Which of 8 crystals of space group P3m1 has a minimum direct gap of 2.235 eV, within 0.030 eV? To find out, I calculated the minimum direct gap of the candidates one at a time with PBEsol+D3(BJ) in Quantum ESPRESSO 7.5. The crystal structures had been relaxed beforehand with PBEsol. The known values of mean atomic mass for the candidates are these:

| candidate | mean atomic mass (u) |
|---|---|
| AlGaInAs3 | 72.7 |
| InAlN2 | 42.5 |
| AlGaInN3 | 42.3 |
| Cd3SeS2 | 80.1 |
| MgCdTeSe | 85.8 |
| MgZn3S4 | 43.6 |
| AlGaInP3 | 50.7 |
| Zn2SeS | 60.4 |

The search was guided by a trend seen in earlier results for crystals of space group P3m1, namely that a higher mean atomic mass mostly comes with a smaller minimum direct gap.

I began with MgCdTeSe, whose minimum direct gap came out as 0.760 eV. As the value was too low, I moved to MgZn3S4, whose mean atomic mass of 43.6 u is lower. It gave 2.251 eV. That result identifies the crystal I was looking for, and no further candidates were examined.